Finding the biaxial strain in the (100) plane that gives Si3GeO8 (C2/m) a target in-plane stress

At which biaxial strain in the (100) plane does the in-plane stress of Si3GeO8 (C2/m) come to 9.01 GPa, within 2.00 GPa? We answer this with calculations using PBE in VASP. The setup permits runs at -3, -1.5, +1.5 and +3 %. No intermediate or further settings enter the calculation.

Starting at +3 %, we find 14.85 GPa. The current value is too high. Since more stretching needs more tensile stress, the search moves to +1.5 %, which gives 7.64 GPa. The value falls within the tolerance. We stop the search.